Among 15 crystals that contain germanium, one with a band gap of 1.77 eV, within 0.20 eV, is to be found. Candidates are calculated one by one with RPBE in GPAW 26.7.0. These calculations start from structures that had already been relaxed with PBE.

To guide the search, we use the mean atomic mass of each candidate, which is already available:

```
candidate       structure  mean atomic mass (u)
Si5GeP4N4              Pm                  28.1
Ge5Pb3                 Cm                 123.1
Ni3Si2Ge             Pmm2                  50.8
Sc2GeTe2Se2          Imm2                  82.2
GePb3C2              P3m1                 119.7
NbGaGeC               R3m                  61.8
Si4Ge6SnPb             C2                  72.8
GeSnO3               Amm2                  47.9
Li2Sc2SiGe3O12         P1                  27.1
Li2Al2SiGe3O12         P1                  25.3
Sc2Ge3Te3Se3         C2/m                  84.3
Ge2Sb2Te5              Cm                 114.1
Si2GeSnO8            Pmmm                  31.3
Hf2SiGeO8            Immm                  48.8
Ge8Sn4Te8Se3S        P3m1                  97.7
```

We can be guided by a trend seen before in crystals that contain germanium: those with a higher mean atomic mass mostly have a smaller band gap.

Starting with Ni3Si2Ge, we find a band gap of 0.00 eV. We are below the target, so we move to Li2Al2SiGe3O12, with a lower mean atomic mass of 25.3 u. Its result is 3.76 eV. Drawing a straight line through the last two points, we expect the target near a mean atomic mass of 38.8 u. The closest remaining candidate is Si2GeSnO8, at 31.3 u, which yields 1.60 eV. This crystal meets the requirement, and we stop here after three runs.